The question was which of 10 crystals that contain cobalt would reach a mean nearest-neighbour distance of 2.163 Å, to within 0.007 Å. To answer it, the mean nearest-neighbour distance was calculated for one candidate after another with RPBE, using VASP 6.6.1. The following table lists the candidates with their mean atomic mass, which did not need to be calculated.

```json
[
  {"candidate": "TaCo2Ag", "structure": "Heusler", "mean atomic mass (u)": 101.67},
  {"candidate": "CoSi", "structure": "CsCl type", "mean atomic mass (u)": 43.51},
  {"candidate": "CoGe", "structure": "P2_13", "mean atomic mass (u)": 65.78},
  {"candidate": "Co2RuSi6", "structure": "I4/mmm", "mean atomic mass (u)": 43.05},
  {"candidate": "CoCu", "structure": "P4/mmm", "mean atomic mass (u)": 61.24},
  {"candidate": "CoAs2", "structure": "Pnnm", "mean atomic mass (u)": 69.59},
  {"candidate": "CoB", "structure": "CsCl type", "mean atomic mass (u)": 34.87},
  {"candidate": "AlCo", "structure": "R-3m", "mean atomic mass (u)": 42.96},
  {"candidate": "CoSi2", "structure": "fluorite", "mean atomic mass (u)": 38.37},
  {"candidate": "Fe2Co3Ni3", "structure": "P-4m2", "mean atomic mass (u)": 58.07}
]
```

The choice was guided by earlier results for crystals that contain cobalt, in which a higher mean atomic mass was mostly found together with a larger mean nearest-neighbour distance.

For the first candidate, CoCu, the mean nearest-neighbour distance was 2.488 Å. Since the result was above the target, I moved to a lower mean atomic mass and took CoB (34.87 u). This gave 2.159 Å. This was the crystal that was being looked for, so the search ended.